Among 10 films with (001) faces, we look for one with an ionisation energy of 7.0 eV within 0.1 eV, calculating the ionisation energy with PBE0@PBE in GPAW for one candidate at a time. For the structures, we rely on a prior relaxation with PBE. The following table shows the band gap of each candidate, taken from earlier calculations.

```
candidate	crystal structure	film	band gap (eV)
SnF2(001)	P4_12_12	19.3 Å	5.008
SiGe6(001)	C2/m	9.2 Å, H-capped	2.011
Na3PSe4(001)	P-42_1c	11.2 Å	3.206
KClO4(001)	Pnma	11.2 Å	8.186
KNaTe(001)	Pnma	18.8 Å	3.212
KF(001)	rock salt	5.4 Å	7.663
NbInO4(001)	P2/c	5.2 Å	5.158
ZrO2(001)	P2_1/c	8.0 Å	6.589
Ta3N5(001)	Cmcm	10.3 Å	3.027
SrMgS2(001)	–	12 Å, Mg at the surface	3.327
```

Among films with (001) faces, a larger band gap mostly goes with a higher ionisation energy, according to earlier results. The search uses this to pick the next candidate. For the first candidate, Ta3N5(001), the calculation yields 5.8 eV. The value falls short of the target, so we move to SnF2(001), whose band gap of 5.008 eV is larger. It gives 7.0 eV. With this value within the tolerance, the search has found its crystal after two runs.